Target: a density of states near the Fermi level of 0.681 states/eV per atom (tolerance 0.010 states/eV per atom) among 10 crystals of space group Immm. I run optB88-vdW in CP2K on one candidate after another. I did not relax the structures with the method used for these numbers. They were relaxed with PBEsol first. Known mean atomic mass of each candidate:

```
candidate,mean atomic mass (u)
Pt2Mo,162
Zn2Al3,42
NbPt2,161
Ti3CN2,31
Pt2W,191
Ti2Nb3CN4,44
VPt2,147
HfTa2C3,96
Sc3CoC4,30
AlRu3,83
```

Among crystals of space group Immm, a higher mean atomic mass has mostly gone with a higher density of states near the Fermi level in earlier results, so I let the mean atomic mass guide my choice.

I start with Zn2Al3: 0.345 states/eV per atom. Too low. I switch to a higher mean atomic mass, choosing VPt2 at 147 u: 0.680 states/eV per atom. That is the one. I stop here.